This section determines, by PET-OMAD-S+D3(BJ) calculations in UPET, the biaxial strain in the (001) plane for which the density of WMoSe2S2 (Pm) is 7.779 g/cm³, within 0.020 g/cm³. Runs are restricted to the settings -1, 0, +1 and +2 %.

The first run, at 0 %, gives 7.890 g/cm³. At this stage the result was too high. It is known that stretching a crystal usually lowers its density. Accordingly, the search moved to +1 %, where the calculated value was 7.770 g/cm³. This satisfies the tolerance. In total the search comprised two runs. Interpolation between the runs places exactly 7.779 g/cm³ at about +0.92 %.